## Search over thickness of a film with (110) faces for a chosen ionisation energy of ThSiO4 (I4_1/amd)

This search looks for the thickness of a film with (110) faces that brings the ionisation energy of ThSiO4 (I4_1/amd) to 7.31 eV, to within 0.01 eV, using LDA calculations in VASP. A prior relaxation with r2SCAN provided the crystal structures for these calculations. The set of permitted settings is limited to 5, 7.6, 10.1 and 12.6 Å.

The search starts at 5 Å, where the result is 7.11 eV. With the first run at an end of the range and its value too low, only one direction is left to explore. The workflow continues with 10.1 Å: 7.31 eV. That lies within the tolerance, which ends the search.